Task: among 11 crystals of space group P-4m2, find one with a degree of spin polarisation near the Fermi level of 26 %, within 2 %. I compute one candidate at a time, using SCAN in VASP. The structures were relaxed beforehand with PBEsol.

Known mean atomic mass for all candidates:

```
candidate    mean atomic mass (u)
TiNbO4                      34.13
NbVO4                       34.64
Al2CuPtRu2                  85.79
La2CoCuSb4                 110.92
AlFeNi3Pd3                  72.27
Al2Co2CuPt                  71.74
Mn2NCl                      39.83
Mg2Co3Pt3C2                 83.47
AlFeCu3Pd3                  74.09
MnFeCo3Ni3                  57.96
Mn3In2Re3C2                 97.71
```

Previous results for crystals of space group P-4m2 link mean atomic mass and degree of spin polarisation near the Fermi level. Those with a higher mean atomic mass mostly have a lower degree of spin polarisation near the Fermi level, and I choose on that basis.

First candidate: TiNbO4. Result: 98 %. That is above the target. Next is Mn3In2Re3C2, with a higher mean atomic mass of 97.71 u. Result: 20 %. The last two results, joined by a straight line, point to a mean atomic mass of about 92.82 u. I pick Al2CuPtRu2, at 85.79 u, and get 26 %. This crystal meets the target. Done after three runs.